Out of 15 crystals of space group Fm-3m, we wanted the one whose band gap is 1.0 eV, give or take 0.2 eV. Each candidate was calculated in turn with PBEsol, using CP2K. From earlier calculations, the formation energy of each candidate is already known:

```
candidate  formation energy (eV/atom)
Ca2SiGeO6                      -2.574
Ba2TaGaO6                      -2.873
Na3Bi                          -0.347
Ba2NaClO6                      -1.395
SrCaTi2O6                      -3.244
Ba2TaBiO6                      -2.644
Ca2ZrSnO6                      -2.643
Na3CeF6                        -3.200
Ba2ZrNbO6                      -3.158
CeTl3F6                        -2.633
Ca6SiBiN2                      -0.889
Mg2ZrSnO6                      -2.015
YPb2PS6                        -0.548
NaScTi2O6                      -2.769
Sr2ZrSnO6                      -2.767
```

For crystals of space group Fm-3m, earlier results suggest a trend: the formation energy and the band gap tend to move in opposite directions, so those with a higher formation energy mostly have a smaller band gap. This guides which one to pick.

Starting with Ba2TaGaO6, the calculated band gap is 4.0 eV.

The value is too high. Going to a higher formation energy leads to Ca6SiBiN2 at -0.889 eV/atom, which gives 0.0 eV.

A linear estimate from the last two runs gives a formation energy of roughly -1.385 eV/atom. The nearest crystal still available is Ba2NaClO6 (-1.395 eV/atom), with a result of 0.9 eV.

With 0.9 eV, Ba2NaClO6 is close enough to 1.0 eV. That makes three runs altogether.